# Finding the biaxial strain in the (001) plane that gives GeC (zinc blende) its target minimum direct gap

The question for GeC (zinc blende) is at which biaxial strain in the (001) plane its minimum direct gap reaches 4.100 eV, within 0.040 eV. We answer it with GLLB-SC calculations in GPAW. Before these calculations, the structures were relaxed with a different method, PBEsol. The choice is restricted to the settings we can actually run, which are 0, +1, +2 and +3 %.

Our first run is at +1 %. It comes out at 3.848 eV.

That is too low, and one run does not show which way to move, so the second run goes at +2 %. It gives 3.596 eV.

A linear estimate from the last two points puts the target near 0.0 %, so we run the closest setting, 0 %, and get 4.113 eV.

That result is within the tolerance, which wraps up the search after three runs.